Which of 10 point defects in crystals that contain silicon has a maximum gap near the Fermi level of 2.6 eV, to within 0.1 eV? To answer this, the maximum gap near the Fermi level is calculated for one candidate at a time, with PBEsol in VASP 6.6.1. The following table shows the distance to the site's neighbours of the candidates, as found in earlier calculations.

| candidate | crystal structure | defect | mean distance to neighbours (Å) |
|---|---|---|---|
| Si7Ge | Amm2 | As-doped, cell of 32 atoms | 2.4236 |
| Si3N4 | I-43d | 12.5% C | 1.8186 |
| MgSiAs2 | I-42d | Te-doped, cell of 32 atoms | 2.7325 |
| TiSiO4 | P2 | Al-doped, cell of 36 atoms | 1.7480 |
| SiSn | R3m | Al-doped, cell of 30 atoms | 2.5276 |
| ZnCdSiO4 | I2_12_12_1 | Al-doped, cell of 28 atoms | 1.7675 |
| Y2Si2O7 | C2/m | Bi-doped, cell of 33 atoms | 2.0754 |
| Si5Ge | P2/m | 10% B | 2.0751 |
| Si4Ge | R-3m | As-doped, cell of 30 atoms | 2.4206 |
| Si2GeSnO8 | Cmmm | Bi-doped, cell of 48 atoms | 2.1412 |

Among point defects in crystals that contain silicon, a larger distance to the site's neighbours has mostly gone together with a smaller maximum gap near the Fermi level in earlier results, and this is used to choose among the candidates.

1. The first candidate is Bi-doped Si2GeSnO8, whose maximum gap near the Fermi level comes out as 1.0 eV.
2. The result is below the target. We therefore move to a smaller distance to the site's neighbours and take Al-doped TiSiO4 (1.7480 Å), which gives 3.8 eV.
3. From the last two results, a straight line suggests a distance to the site's neighbours of about 1.9165 Å. The remaining candidate closest to this is Si3N4 with 12.5% C (1.8186 Å), giving 2.6 eV.

The result fits the target, so this is the crystal in question. In all, three runs were made.